We look for the biaxial strain in the (11-20) plane that brings the minimum direct gap of HgSe (P3_221) to 1.34 eV within 0.01 eV, calculating with mBEEF in VASP. The structures used here had been relaxed beforehand with a different method, r2SCAN+D3(BJ). We can perform runs at -1.5, 0, +1.5 and +3 %, but at no other settings.

Run 1 is made at 0 %. It gives 1.21 eV.

The result falls short of the target. With only one run the direction is unclear, so +3 % is tried as a second point and gives 1.34 eV. The result lies close enough to the target of 1.34 eV, and the search stops after two runs.